# Finding the strain along [001] under uniaxial stress that gives ZrH2 (I4/mmm) the product of resistivity and mean free path we want

Our goal here is a product of resistivity and mean free path of 19.94 ×10⁻¹⁶ Ω m² for ZrH2 (I4/mmm), within 0.04 ×10⁻¹⁶ Ω m². We vary the strain along [001] under uniaxial stress and calculate each setting with PBE in VASP 6.6.1. Here the calculations cover -3.6, -2.4, -1.2 and 0 % and no other settings.

At 0 %, our first calculation gives 19.81 ×10⁻¹⁶ Ω m². Starting at an end of the range, we get a value that is too low. That leaves one direction to search in. −2.4 % comes next and gives 20.18 ×10⁻¹⁶ Ω m². A straight line through the last two runs hits the target at about −0.8 %. The nearest setting we can use is −1.2 %, and it gives 20.03 ×10⁻¹⁶ Ω m². The target of 19.94 ×10⁻¹⁶ Ω m² falls between the results for −1.2 % and 0 %, two neighbouring settings, but neither result lands within the tolerance. The closer one is −1.2 %, at 20.03 ×10⁻¹⁶ Ω m². If we draw a straight line between the two results, it reaches 19.94 ×10⁻¹⁶ Ω m² at about −0.7 %.